## Locating a required minimum direct gap among crystals of space group I-42m

With r2SCAN in the unnamed code, 10 crystals of space group I-42m are calculated one at a time until a minimum direct gap within 0.100 eV of 0.943 eV is found. The volume per atom of each candidate is known from earlier calculations and is listed below.

```
candidate   volume per atom (Å³)
Ga4CN2O                   11.749
Zr2HfTiSe8                23.798
Zn2InCuS4                 20.368
ZrHf2SnS8                 20.841
Na3VO4                    14.720
K3TaO8                    15.017
Mg2ZnCdSe4                25.937
BaZr2SnO6                 14.353
ZnGa2SiN4                 10.783
Zn2InCuSe4                23.636
```

Earlier work on crystals of space group I-42m shows that a larger volume per atom is mostly found together with a smaller minimum direct gap, and this is used to direct the search.

BaZr2SnO6 is calculated first, giving a minimum direct gap of 3.037 eV.

Above target. Next: Zr2HfTiSe8, larger volume per atom (23.798 Å³). Result: 0.585 eV.

Estimate (straight line through the last two results): volume per atom about 22.419 Å³. Nearest remaining: Zn2InCuSe4 (23.636 Å³). Result: 0.704 eV.

Too low. Moving to a smaller volume per atom, the search takes ZrHf2SnS8, whose volume per atom is 20.841 Å³, and obtains 1.591 eV.

Search concluded without a match. On the results so far and the selection rule, the sought crystal should have a volume per atom between 20.841 Å³ and 23.636 Å³, yet none of the remaining candidates falls within that interval. The closest value obtained was that of Zn2InCuSe4, at 0.704 eV.